Among 9 crystals of space group R3m, the aim is one with a minimum optical phonon frequency of 100.5 cm⁻¹, within 2.0 cm⁻¹. Candidates are calculated one after another with PBEsol in VASP. For each candidate, the volume per atom is known from previous calculations:

| candidate | volume per atom (Å³) |
|---|---|
| Li3VTe3S | 30.52 |
| AlBSbN | 14.43 |
| Cd2AsI | 32.65 |
| AgCNO | 14.58 |
| ZnAlSbTe | 28.66 |
| Al3Ga2Sb2As3 | 25.35 |
| KNO3 | 15.35 |
| Ge3SnTe4 | 27.68 |
| ScGaO3 | 11.57 |

In earlier results for crystals of space group R3m, the minimum optical phonon frequency was mostly lower where the volume per atom was larger. I took this as the guide for the search.

The search begins with Li3VTe3S, whose minimum optical phonon frequency is 23.6 cm⁻¹. The result is below the target, so I took ScGaO3, with a smaller volume per atom of 11.57 Å³. It gives 100.5 cm⁻¹. This crystal is the one being sought, so the search ends after two runs.